# Finding the crystal among crystals of space group Amm2 with the wanted mean nearest-neighbour distance

This search goes through 12 crystals of space group Amm2 looking for a mean nearest-neighbour distance of 3.16 Å, within 0.04 Å. We run MACE-MPA-0 in MACE 0.3.16 on one candidate at a time. The table gives the known mean atomic mass of each candidate.

| candidate | mean atomic mass (u) |
|---|---|
| Gd3YCu2O8 | 58.3 |
| TaMo2CN2 | 68.8 |
| Zr2HfTiPb4O12 | 71.5 |
| PdWMoSi3 | 78.4 |
| CdSn2Pb3Te6 | 144.8 |
| Al3NiCuPt | 66.4 |
| ScV3NiN5 | 32.7 |
| HfPbO3 | 86.7 |
| Ba2TiPbO6 | 62.6 |
| Zr2HfAl3Ni3 | 68.7 |
| Ba3Ca3Hg4 | 133.5 |
| TaW | 182.4 |

For crystals of space group Amm2, past results suggest that a larger mean nearest-neighbour distance usually comes with a higher mean atomic mass. We pick candidates with that in mind.

1. We began with Gd3YCu2O8, whose mean nearest-neighbour distance comes out at 2.13 Å.
2. Too low. Going to a higher mean atomic mass, we tried CdSn2Pb3Te6 (144.8 u) and got 3.14 Å.

This crystal meets the target of 3.16 Å, which completes the search.